## Screening of crystals of three elements for a target mean nearest-neighbour distance

A mean nearest-neighbour distance of 2.4928 Å, within 0.0200 Å, is the target for a search among 9 crystals of three elements. Each candidate is calculated in turn with PBEsol in VASP.

Each candidate is listed below with its known mean atomic mass.

```
candidate          mean atomic mass (u)
Ga2PN (Cm)                        46.11
Ba3Ru2O7 (I4/mmm)                 60.51
BeAlCo2 (Heusler)                 38.47
NdBrO (P4/nmm)                    80.05
In3SbO6 (R3)                      56.22
Ca4IBr7 (Cm)                      70.55
MnFe4W (P6_3mc)                   77.03
TiTa2C3 (C2/m)                    74.30
InFeO3 (R32)                      43.73
```

A trend is known from earlier results for crystals of three elements: a higher mean atomic mass mostly goes with a larger mean nearest-neighbour distance. It is applied here to guide the choice.

The first candidate is InFeO3, with a calculated mean nearest-neighbour distance of 2.0247 Å. A higher mean atomic mass is sought because the last value is too low. The candidate Ca4IBr7 (70.55 u) is taken and gives 2.8847 Å. A linear estimate from the last two results places the target at a mean atomic mass near 58.33 u. The closest remaining candidate is In3SbO6, at 56.22 u, which yields 2.1573 Å. A straight line through the last two results puts the target at a mean atomic mass of about 62.83 u. Of the remaining candidates, Ba3Ru2O7 comes nearest (60.51 u) and gives 2.1856 Å. From the results so far and the rule guiding the search, a mean atomic mass between 60.51 u and 70.55 u is indicated for the wanted crystal. No untried candidate falls in this range, and the search is ended after four runs. The closest result was obtained for Ba3Ru2O7, with 2.1856 Å.